### Which pressure brings the density of MgO (rock salt) to a set value

The task is to find the pressure at which the density of MgO (rock salt) reaches 3.738 g/cm³, within 0.010 g/cm³. We answer it with rigid-ion Morse calculations in LAMMPS 22 Jul 2025. Here the available settings are 0, 3, 6 and 12 GPa, and results exist for no others.

The search opens with a run at 0 GPa, which gives 3.511 g/cm³. We know that pressure raises the density. With the value so far too low, this tells us to continue with 6 GPa, and that run yields 3.629 g/cm³. A linear estimate based on the last two runs gives about 11.5 GPa. The nearest possible setting, 12 GPa, yields 3.733 g/cm³. The result agrees with 3.738 g/cm³ to within the tolerance, and no further runs are needed.